# Selecting from sheets that contain copper by electron affinity

The task is to find a crystal with an electron affinity of 3.04 eV, within 0.08 eV, among 11 sheets that contain copper. The electron affinity of each candidate is computed separately with HSE06 in VASP 6.6.1. The crystal structures were relaxed beforehand with PBE+D3(BJ).

The band gap of each candidate is known from earlier calculations and is listed below.

| candidate | form | band gap (eV) |
|---|---|---|
| CuCl | single layer | 4.10 |
| Al2Cu2Bi2S3Cl8 | 2 layers | 2.26 |
| InCuTe2 | single layer | 1.77 |
| CuI | single layer | 3.31 |
| GaCuBr4 | 3 layers | 1.58 |
| CuAuO4F2 | 2 layers | 2.05 |
| LiHf2CuSe5 | 2 layers | 1.09 |
| AlCuI4 | 3 layers | 1.48 |
| Cu2WS4 | single layer | 2.52 |
| CuTe2Cl | 2 layers | 1.41 |
| LiCuBr2 | 4 layers | 3.67 |

For sheets that contain copper, earlier results indicate that the electron affinity is mostly smaller where the band gap is larger. The choice of candidates follows this trend. A first calculation, for CuAuO4F2, yields an electron affinity of 6.03 eV. The result exceeds the target. We therefore choose LiCuBr2, whose band gap is larger (3.67 eV), and obtain 3.01 eV. This is the required crystal. The search took two runs.